### Screening phosphorus-doped crystals for a given change in volume per atom

Question: which of 13 phosphorus-doped crystals reaches a change in volume per atom of -1.23 %, within 0.20 %? I compute candidates one by one using r2SCAN+D3(BJ)-ATM in the unnamed code. I start from the distances to the site's neighbours of the candidates, which earlier calculations provide:

```json
[
  {"candidate": "ZrMoS4", "crystal structure": "P-6m2", "defect": "P-doped, −1.6% biaxial strain in the (0001) plane, cell of 24 atoms", "mean distance to neighbours (Å)": 2.59},
  {"candidate": "WMo3SeS7", "crystal structure": "P3m1", "defect": "P-doped, cell of 48 atoms", "mean distance to neighbours (Å)": 2.41},
  {"candidate": "Hf5TaCN5", "crystal structure": "P3m1", "defect": "P-doped, cell of 48 atoms", "mean distance to neighbours (Å)": 2.40},
  {"candidate": "Nb3S4", "crystal structure": "P6_3/m", "defect": "P-doped, cell of 28 atoms", "mean distance to neighbours (Å)": 2.53},
  {"candidate": "Cu2PdO4", "crystal structure": "I4_1/a", "defect": "P-doped, cell of 28 atoms", "mean distance to neighbours (Å)": 2.21},
  {"candidate": "SnSeS", "crystal structure": "P-3m1", "defect": "P-doped, −0.8% biaxial strain in the (0001) plane, cell of 24 atoms", "mean distance to neighbours (Å)": 2.63},
  {"candidate": "AlN", "crystal structure": "zinc blende", "defect": "P-doped, cell of 54 atoms", "mean distance to neighbours (Å)": 2.16},
  {"candidate": "CuBC4N4", "crystal structure": "P-43m", "defect": "P-doped, cell of 40 atoms", "mean distance to neighbours (Å)": 1.53},
  {"candidate": "Ba2LaSbO6", "crystal structure": "R-3", "defect": "P-doped, cell of 40 atoms", "mean distance to neighbours (Å)": 2.36},
  {"candidate": "Hf5Te4", "crystal structure": "I4/m", "defect": "P-doped, cell of 27 atoms", "mean distance to neighbours (Å)": 2.68},
  {"candidate": "MoSeS", "crystal structure": "R3m", "defect": "P-doped, −3% biaxial strain in the (0001) plane, cell of 36 atoms", "mean distance to neighbours (Å)": 2.38},
  {"candidate": "TaSiC2", "crystal structure": "P3m1", "defect": "P-doped, cell of 48 atoms", "mean distance to neighbours (Å)": 2.18},
  {"candidate": "BiVO4", "crystal structure": "I4_1/amd", "defect": "P-doped, cell of 36 atoms", "mean distance to neighbours (Å)": 2.21}
]
```

Within phosphorus-doped crystals, earlier results link a larger distance to the site's neighbours to a smaller change in volume per atom in most cases. I let this steer the search.

The first candidate is P-doped Nb3S4, and its change in volume per atom comes out as 0.08 %. That is too high, so I turn to a crystal with a larger distance to the site's neighbours: P-doped Hf5Te4, at 2.68 Å. It gives -1.11 %. This crystal fits the requirement. Search complete.